Which of 11 crystals of four elements has a longitudinal speed of sound of 2.05 km/s, within 0.20 km/s? We calculate the longitudinal speed of sound one candidate at a time with MACE-MPA-0+D3(BJ) in MACE.

The candidates and their mean nearest-neighbour distance, as obtained in earlier calculations, are:

```
candidate    structure  mean nearest-neighbour distance (Å)
Zn2Cd2TeSe3       Fmm2                                2.540
Sr2TaBiO6       P2_1/c                                2.143
Al2GaIn4P7         R3m                                2.430
KNbWO6            Imma                                2.046
ZnGa6SiN8           Pm                                1.887
Al2Ga4Sb3P3       Pmm2                                2.446
LuScTa2O8           P2                                1.966
LaYTa2O8            C2                                1.987
K2PtI3Br          Amm2                                2.799
Sc2AlInO6           R3                                1.984
LiHf2BiO6         C2/m                                2.028
```

Earlier results for crystals of four elements show that a larger mean nearest-neighbour distance mostly goes with a lower longitudinal speed of sound, which guides the choice of candidates. The search begins with Sr2TaBiO6. Its calculated longitudinal speed of sound is 4.96 km/s. Too high: the next candidate needs a larger mean nearest-neighbour distance. K2PtI3Br, at 2.799 Å, yields 2.19 km/s. The search concludes with this crystal, which matches the target.